The pressure at which RuO2 (rutile) attains a chosen mean nearest-neighbour distance

The aim here is to find the pressure at which RuO2 (rutile) has a mean nearest-neighbour distance of 1.943 Å to within 0.001 Å. We address this with PBE in VASP. Runs are available at 0, 1.5, 3 and 4.5 GPa and at no other settings.

Our first calculation was done at 0 GPa. It yields 1.956 Å. The value so far is too high. Since pressure usually brings the atoms closer together, the next run moved to 1.5 GPa, which gave 1.951 Å.

From a straight line through the last pair of results, the target should be reached near 3.9 GPa. The nearest setting available to us is 4.5 GPa, and it yields 1.943 Å. That result lies within the tolerance, and no further runs were needed. The search took three runs in total.